Search over thickness of a hydrogen-capped film with (110) faces for SiGe (zinc blende). Target electron affinity: 3.038 eV ± 0.030 eV. Method PW91, program GPAW. All structures were relaxed with PBE before these calculations. Only 4, 6, 7.9 and 9.9 Å are open for calculation.

The first calculation, at 7.9 Å, returns 3.192 eV. The value is above target. To find the direction, a second run at 4 Å gives 2.727 eV.

The results at 4 Å and 7.9 Å lie on either side of the target. 6 Å gives 3.048 eV. Close enough to the target of 3.038 eV. Search finished.